Which of the crystals that contain magnesium has the effective electron mass we need

Goal: find, among 10 crystals that contain magnesium, a crystal whose effective electron mass is 0.14 mₑ give or take 0.01 mₑ. Method: LDA, code: CP2K 2026.2, one crystal per run. The crystal structures were relaxed beforehand with r2SCAN, not with the method used for these values. For each candidate, the band gap is known from earlier calculations and is given in the following table.

| candidate | structure | band gap (eV) |
|---|---|---|
| Mg3CdTeS3 | P3m1 | 0.701 |
| ScAlMgO4 | R3m | 4.254 |
| Mg5ZnTeSe3S2 | Pm | 1.270 |
| MgCu2SiSe4 | Pmn2_1 | 0.688 |
| Mg3Zn3Cd2O8 | Cm | 0.540 |
| MgSO4 | Cmcm | 5.568 |
| CaMgCdO3 | C2/m | 1.576 |
| Mg3ScAl3In2O12 | Cm | 2.945 |
| CaMg2ZnCd2S6 | Cm | 1.814 |
| Mg3Zn3TeSe3S2 | Pm | 0.947 |

To pick candidates we lean on earlier results for crystals that contain magnesium: those with a larger band gap mostly have a larger effective electron mass. First up is MgCu2SiSe4, with a result of 0.11 mₑ. Too low. The next candidate is Mg5ZnTeSe3S2, with a larger band gap of 1.270 eV, and it gives 0.17 mₑ. A linear estimate from the last two results points to a band gap of about 0.979 eV. The closest remaining candidate is Mg3Zn3TeSe3S2, at 0.947 eV. It gives 0.14 mₑ. This is close enough to the target of 0.14 mₑ, and the search ends with this crystal after three runs.